At which biaxial strain in the (001) plane does the strain normal to the plane of WMoSb2P2 (Cm) reach -0.87 %, within 0.20 %? Calculations with PBEsol in CP2K answer this. We can compute the crystal only at -2.4, -1.2, +1.2 and +2.4 %.

At +2.4 %, the calculation returns -1.81 %. So far the result is too low, and physics points the way: a crystal that is stretched in a plane usually gets thinner across it. The search therefore tries -1.2 % and obtains 0.99 %.

A linear estimate places the target around +1.2 %. We take the nearest setting, +1.2 %, and obtain -0.92 %. This one is within the tolerance, and the search finishes.